Which of these 14 crystals that contain fluorine has a maximum instantaneous d-shell moment of 3.93 μB, within 0.10 μB? We calculate the maximum instantaneous d-shell moment one candidate at a time with PBEsol+DMFT in w2dynamics. For the geometry, we relied on structures relaxed earlier with r2SCAN. The DMFT results are for the paramagnetic state at 600 K.

From previous calculations we know the maximum lasting d-shell moment for every candidate. Here they are:

| candidate | structure | max. lasting moment of a d shell (μB) |
|---|---|---|
| ZrPdF6 | R-3 | 1.9 |
| SrMnPF | P4/nmm | 4.4 |
| MnNiF6 | R-3 | 3.0 |
| CaMnPF | P4/nmm | 4.2 |
| MnPbPF | P4/nmm | 4.0 |
| CoPtF6 | R-3 | 2.9 |
| HfVF6 | Fm-3m | 3.0 |
| HfTiF6 | Fm-3m | 2.0 |
| CaFeAsF | P4/nmm | 0.6 |
| MoBiF6 | R-3 | 2.9 |
| CaFeSbF | P4/nmm | 3.2 |
| Ba2NiF6 | I4/mmm | 1.9 |
| Ba2PdF6 | I4/mmm | 1.8 |
| NaMoF6 | Fm-3m | 0.9 |

In earlier results for crystals that contain fluorine, those with a larger maximum lasting d-shell moment have tended to show a larger maximum instantaneous d-shell moment, and we use that to choose the next candidate.

Starting with Ba2NiF6, we get a maximum instantaneous d-shell moment of 1.95 μB.

Too low. Going to a larger maximum lasting d-shell moment, we tried CaMnPF (4.2 μB) and got 4.26 μB.

Drawing a straight line through the two latest results, the target should sit at a maximum lasting d-shell moment of roughly 3.9 μB. Among those left, MnPbPF is nearest at 4.0 μB. Its result is 4.09 μB.

The value is too high, so we went for CaFeSbF, which has a smaller maximum lasting d-shell moment of 3.2 μB. It gives 3.31 μB.

The search ends here without a match. Going by the results so far and the rule that guided the search, the crystal we want should have a maximum lasting d-shell moment between 3.2 μB and 4.0 μB, but none of the untried candidates falls in that range. The closest result came from MnPbPF, at 4.09 μB.